Films with (100) faces screened by electron affinity

Which of 15 films with (100) faces has an electron affinity of 3.795 eV, within 0.060 eV? We calculate the electron affinity with PBEsol in the unnamed plane-wave code, one candidate at a time. From earlier calculations, each candidate has a known band gap. The table collects them.

```
candidate	crystal structure	film	band gap (eV)
Ga5Sb3As2(100)	–	8 Å, As at the surface	0.70
Al2Ga3Sb4As(100)	Imm2	8.6 Å	0.49
Mg2SbN3(100)	Cmc2_1	15.4 Å	1.48
Mg2InCuS4(100)	I-42m	8.4 Å	1.15
MgZnHgTe3(100)	Imm2	11.2 Å	1.19
FeAsSe(100)	P2_1/c	10.7 Å	0.19
SrS3(100)	Aea2	10.1 Å	0.95
Al2In2S5O(100)	C2	4.5 Å	0.72
Zn2GeSnAs4(100)	I-4	5.7 Å	0.16
Ag2S3(100)	Fdd2	12.0 Å	0.91
Ag2HgGeSe4(100)	I-42m	8.8 Å	0.53
AlGa2In3P6(100)	C2	12.0 Å	1.20
AlIn4As3P2(100)	I-4m2	6.3 Å	0.33
Si3Sn(100)	C2/m	9.9 Å, H-capped	0.90
Ag3AsS4(100)	Pmn2_1	3.9 Å	1.39
```

Among films with (100) faces, a larger band gap mostly goes with a smaller electron affinity, according to earlier results. That helps us pick the next candidate. We begin with Ga5Sb3As2(100) and get 3.987 eV. Too high. The next candidate should have a larger band gap. We choose Si3Sn(100), whose band gap is 0.90 eV, and get 3.775 eV. That is close enough to 3.795 eV. This crystal is the one we wanted.